Adjusting the biaxial strain in the (001) plane to obtain a target band gap for In6AsP5 (C222)

We searched for the biaxial strain in the (001) plane that brought the band gap of In6AsP5 (C222) to 0.914 eV, within 0.020 eV, using HSE06@PBE calculations performed with GPAW. These calculations were performed on structures previously relaxed with r2SCAN. The grid of settings comprised -2.4, -1.2, 0, +1.2 and +2.4 % only.

At 0 %, the initial calculation yielded 1.044 eV.

Since the value was above the target and one run gave no indication of direction, a second calculation was performed at +1.2 %, yielding 0.904 eV. This agreed with the target of 0.914 eV within the tolerance, and no more runs were needed after two runs.